**Strain along [001] under uniaxial stress as a control on the mean nearest-neighbour distance of Ti3NbSi2Ge2 (Pmmm)**

Using r2SCAN in VASP, the strain along [001] under uniaxial stress is varied until the mean nearest-neighbour distance of Ti3NbSi2Ge2 (Pmmm) lies within 0.0010 Å of 2.6150 Å. Runs are possible at -2, -1, 0, +1 and +2 % only, so the answer has to be one of these settings.

A first run is made at 0 % and gives 2.6000 Å. The value so far is too low. Since stretching a crystal usually moves its atoms apart, the next setting is +1 %, which gives 2.6077 Å. A straight line through the last two runs reaches the target at about +1.9 %. The nearest available setting is +2 %, which gives 2.6152 Å. That result lies close enough to 2.6150 Å, so no further run is needed.